# A screen of crystals of three elements for a chosen density

Among 12 crystals of three elements, we look for a density of 2.3 g/cm³. A deviation of up to 0.3 g/cm³ is accepted. Candidates are calculated one by one with LDA, using GPAW 26.7.0.

The table below gives the mean atomic mass of all candidates. These values are known beforehand.

```
candidate     structure  mean atomic mass (u)
Sb4Te5Se           C2/m                120.40
LaRu2Si2         I4/mmm                 79.44
Zn2In2S5          P-3m1                 57.86
YTaN2          P6_3/mmc                 74.47
BaWO4            I4_1/a                 64.19
W3MoS8            P-6m2                 75.33
Au2SnBi           P-6m2                180.41
ZrTiS4            P-3m1                 44.56
ScAlSe3            P3m1                 61.77
CaLiP             P-62m                 26.00
Mn3Cd2O8           C2/m                 39.82
TiPtGe     half-Heusler                105.19
```

Earlier results for crystals of three elements show that a higher mean atomic mass mostly goes with a higher density. This guides the choice.

1. First candidate: LaRu2Si2. Result: 7.7 g/cm³.
2. Above the target. Next candidate: CaLiP, with a lower mean atomic mass of 26.00 u. Result: 2.4 g/cm³.

This crystal meets the target of 2.3 g/cm³. The search ends after two runs.